Which number of layers gives PtO2 (CdI2 type) an electron affinity of 4.946 eV? A result within 0.010 eV counts as a hit. Runs are made with HSE06@PBE in GPAW. Structure relaxation was done separately, with PBE+D3(BJ). Only a fixed set of settings is available. These are 1, 2, 3 and 5 layers.

At 5 layers, the first run gives 5.226 eV. The first run used the setting at one end of the range, and its result was too high. Only settings on one side of it are left. The next run uses 2 layers. It gives 5.108 eV.

The last change helped, but not enough. We go on to 1 layer, which gives 4.953 eV. This result matches 4.946 eV within the tolerance. So the search is complete.